Which of 8 crystals of the CsCl type that contain silicon has a density of 8.7 g/cm³, within 0.2 g/cm³? We calculate the density for one candidate at a time, using PBEsol in VASP 6.6.1. For each candidate, the mean atomic mass is known in advance. The values are listed here.

| candidate | mean atomic mass (u) |
|---|---|
| SiC | 20.05 |
| TiSi | 37.98 |
| FeSi | 41.97 |
| SiO | 22.04 |
| SiPb | 117.64 |
| TaSi | 104.52 |
| RuSi | 64.58 |
| CoSi | 43.51 |

I used a trend from earlier results for crystals of the CsCl type that contain silicon. In these, a higher mean atomic mass mostly comes with a higher density.

We start with FeSi. The result is 6.8 g/cm³. The value is too low, so the next crystal needs a higher mean atomic mass. We try CoSi (43.51 u) and get 7.0 g/cm³. That value is too low. We move to a higher mean atomic mass and take RuSi, whose mean atomic mass is 64.58 u. The result is 8.7 g/cm³. This result is within the tolerance, so the search is over. This is the crystal we wanted.